**Targeting a prescribed volume per atom of BiSeI (Pnma) via the share of I replaced by Br**

At which share of I replaced by Br does BiSeI (Pnma) attain a volume per atom of 33.82 Å³ (tolerance 0.20 Å³)? This is addressed with rev-vdW-DF2 calculations performed in CP2K. Calculations are available only at the following settings: 0, 25, 50 and 75 %.

The first setting, 25 %, yields 33.37 Å³.

Since the value is too low and its dependence on the setting is unknown, a second point at 75 % is calculated: 31.75 Å³.

From a straight line through the last two runs, the target lies at about 11 %. The run at 0 %, the closest available setting, gives 34.17 Å³.

Neither 0 % nor 25 %, two neighbouring settings whose results enclose the target of 33.82 Å³, comes within the tolerance. 0 % is closest, with 34.17 Å³. By linear interpolation, the target would be reached at about 11 %.